## Searching films that contain gallium for a given ionisation energy

Among 12 films that contain gallium, one is sought whose ionisation energy is 4.908 eV, within 0.050 eV. Each candidate is calculated in turn, using PBEsol in VASP 6.6.1.

For each candidate, the band gap is already known from earlier calculations. The following table gives these values.

```
candidate           crystal structure                    film  band gap (eV)
AlGa4As3P2(11-20)                 R3m                   7.9 Å           1.00
ScGaIn2N4(11-20)                    –  7 Å, Ga at the surface           1.36
Ga3Sb2P(010)                     Imm2                  18.7 Å           0.23
AlGa4Sb5(11-20)                   R3m                   8.7 Å           0.56
GaAlN2(100)                    Pca2_1                   5.4 Å           2.23
GaAlSb2(11-20)                    R3m                   8.7 Å           0.58
GaIn3N4(11-20)                    R3m                   6.9 Å           0.71
Ga3AsP2(010)                       Cm                  17.5 Å           0.89
Ga3AsN2(100)                     Imm2                   3.4 Å           2.30
Li2AlGaO4(010)                   C2/m                   7.1 Å           2.67
Ga4Sb3As(010)                      Cm                   4.3 Å           1.02
GaIn4Sb3As2(11-20)                R3m                   6.7 Å           0.19
```

The choice is guided by earlier results. For films that contain gallium, those with a larger band gap mostly show a higher ionisation energy. The first calculation is for GaIn4Sb3As2(11-20). Its ionisation energy is 4.726 eV. The value is too low. So the search moves to a larger band gap. The next candidate is AlGa4Sb5(11-20) (0.56 eV), which gives 4.607 eV. This is further from the target than before, although the rule of thumb said otherwise. The case of AlGa4Sb5(11-20) shows that the band gap is not all that counts. The search goes on. Because the result is too low, Ga4Sb3As(010) is calculated next, as its band gap of 1.02 eV is larger. It gives 4.918 eV. This is the crystal that was looked for. The search ends here.